**In search of the right biaxial strain in the (001) plane: the volume per atom of VCl2 (C2/m)**

At which biaxial strain in the (001) plane does the volume per atom of VCl2 (C2/m) reach 20.62 Å³, within 0.04 Å³? Calculations with PBE+D3(BJ) in GPAW 26.7.0 are used to answer this question. Calculations are available only at the following settings: 0, +0.75, +1.5 and +2.25 %.

The search begins at 0 %, where the result is 20.15 Å³. It is well established that stretching a crystal usually gives it more volume. As the current result was too low, the setting +0.75 % was the sensible next choice, and it returned 20.33 Å³. A straight line through the last two runs reaches the target at about +1.96 %. The nearest available setting is +2.25 %, which gives 20.69 Å³. With the target enclosed by the runs at +0.75 % and +2.25 %, the search continues at +1.5 % and obtains 20.51 Å³. None of the available settings reproduces 20.62 Å³ within the tolerance. The two adjacent settings +1.5 % and +2.25 % give results on either side of it. The closest is +2.25 %, at 20.69 Å³, while a straight line drawn between the two results crosses the target at approximately +1.96 %.